We search among 11 crystals that contain zinc for one with an effective electron mass of 0.57 mₑ within 0.01 mₑ, computing one candidate after the other with PW91 in SIESTA.

The table below lists the band gap for each candidate, taken from earlier calculations.

```
candidate         band gap (eV)
ZnHgSe2O8 (Pm)             1.17
LiZnAlF6 (P312)            5.82
MgZn4S5 (R3m)              2.27
ScZnAlO4 (R3m)             3.31
ZnIn2Se4 (Aem2)            0.88
Mg2Zn2CdO5 (R3m)           0.86
ZnAlTlO4 (R3m)             0.79
LaZnPO (P4/nmm)            0.70
KNaZn2F6 (Fm-3m)           3.87
ZnH2SO5 (P-1)              4.39
Zn6SeS5 (P3m1)             1.74
```

We let earlier results guide the choice: for crystals that contain zinc, the effective electron mass is mostly larger where the band gap is larger. First we compute LaZnPO and find an effective electron mass of 0.25 mₑ. The result falls short of the target. Next comes KNaZn2F6, whose band gap is larger at 3.87 eV, and it yields 0.46 mₑ. A linear estimate from the last two results suggests a band gap of roughly 5.53 eV. The closest remaining candidate is LiZnAlF6 (5.82 eV), which yields 0.57 mₑ. That matches the target 0.57 mₑ within the tolerance, and the search stops at this crystal after three runs.